For MgO (wurtzite), the strain along [11-20] under uniaxial stress is to be found at which the minimum optical phonon frequency comes to 187 cm⁻¹, with a tolerance of 1 cm⁻¹. The runs are done with PBEsol in VASP 6.6.1. No settings other than -0.8, 0, +0.8 and +1.6 % are accessible for the runs.

A starting run at 0 % yields 192 cm⁻¹. The result is too high, and the direction cannot be told from a single run. At +0.8 %, 196 cm⁻¹ is then found.

The last two runs are joined by a straight line, which meets the target at about −1.00 %. The nearest setting, −0.8 %, gives 187 cm⁻¹. With this, the target of 187 cm⁻¹ is met within the tolerance, and the search is ended.